The question is which of 12 crystals of space group C2/c that contain oxygen has a density of 3.64 g/cm³, within 0.20 g/cm³. The density is calculated for one candidate at a time with SevenNet-0 in SevenNet.

For all candidates the mean atomic mass is known in advance, as shown in the following table.

| candidate | mean atomic mass (u) |
|---|---|
| Li2CO3 | 12.31 |
| Li2PbO2 | 50.62 |
| CaSiSnO5 | 33.36 |
| BiSbO4 | 65.79 |
| MgSi2SnO6 | 29.52 |
| ZnSi2SnO6 | 33.63 |
| LiNbO3 | 29.57 |
| Sn2TeO5 | 55.63 |
| CaZnSi2O6 | 25.76 |
| InAuO3 | 71.96 |
| Pb2TeO5 | 77.75 |
| SiO2 | 20.03 |

Among crystals of space group C2/c that contain oxygen, earlier results indicate that a higher mean atomic mass usually goes with a higher density. That trend is used to guide the search.

1. Pb2TeO5 was calculated first and gives a density of 8.34 g/cm³.
2. As the result lies above the target, the search continues with CaSiSnO5, where the mean atomic mass is lower at 33.36 u, and obtains 4.36 g/cm³.
3. The last two results, joined by a straight line, suggest a mean atomic mass of about 25.33 u. That makes CaZnSi2O6 the next choice, with 25.76 u, and it returns 3.70 g/cm³.

That matches the target of 3.64 g/cm³, and the search ends after three runs.